The goal is a minimum direct gap of 2.60 eV for K2TaNbO6 (P4mm), within 0.03 eV. We look for the biaxial strain in the (001) plane that gives it. The runs use r2SCAN in VASP. Nothing between the listed points is computed. The available settings are -2, -1, 0, +1 and +2 %.

First try: 0 %. That gives 2.83 eV. We are above the target. To learn which way to move, we run at +1 %. The result is 2.60 eV. This meets the target 2.60 eV within the tolerance. No more runs are needed.